The task was to find, among 17 films with (001) faces, one whose ionisation energy was 7.2 eV within 0.2 eV. Candidates were calculated one at a time with r2SCAN in VASP 6.6.1. From earlier calculations, the candidates had the following values of mean nearest-neighbour distance:

\begin{tabular}{lrrr}
\hline
candidate & crystal structure & film & mean nearest-neighbour distance (Å) \\
\hline
CaTiO3(001) & Pnma & 10.7 Å & 1.96 \\
YN(001) & rock salt & 7.4 Å & 2.37 \\
LuAgSe2(001) & P2\_12\_12\_1 & 20.1 Å & 2.67 \\
RhSbS(001) & P2\_13 & 12.0 Å & 2.42 \\
Ta2CoO6(001) & P4\_2/mnm & 4.5 Å & 1.87 \\
CsI3(001) & Pnma & 15.7 Å & 3.15 \\
BaTeO3(001) & P2\_1/m & 13.5 Å & 2.05 \\
MgInBr3(001) & Pnma & 15.1 Å & 2.74 \\
Ta2O5(001) & C2/c & 8.0 Å & 1.84 \\
CsCl(001) & rock salt & 10.6 Å & 3.47 \\
BaO(001) & rock salt & 11.0 Å & 2.58 \\
Ba2HfO4(001) & I4/mmm & 6.7 Å & 2.30 \\
Ag4WO4(001) & I4/mmm & 9.7 Å & 2.11 \\
MgTiO3(001) & C2/m & 6.4 Å & 1.91 \\
NbInO4(001) & P2/c & 10.3 Å & 1.93 \\
HfO2(001) & P4\_2/mnm & 9.6 Å & 1.97 \\
NaMoF6(001) & Fm-3m & 4.2 Å & 1.93 \\
\hline
\end{tabular}

For films with (001) faces, a larger mean nearest-neighbour distance had mostly come with a lower ionisation energy in earlier results, so the search followed that trend. We started with YN(001), which gave 3.3 eV. Too low: the next choice was Ta2O5(001), whose mean nearest-neighbour distance was smaller at 1.84 Å. The result was 8.7 eV. Following a straight line through the last two points to a mean nearest-neighbour distance of about 1.99 Å, we chose HfO2(001) (1.97 Å). The result was 6.2 eV. This was too low, so the next candidate had a smaller mean nearest-neighbour distance: Ta2CoO6(001), at 1.87 Å. It gave 8.1 eV. This was too high, so the next candidate had a larger mean nearest-neighbour distance: CaTiO3(001), at 1.96 Å. It gave 6.4 eV. The result was below the target, so MgTiO3(001) came next, at a smaller mean nearest-neighbour distance of 1.91 Å. It gave 7.1 eV. This was the crystal being looked for, and the search ended there.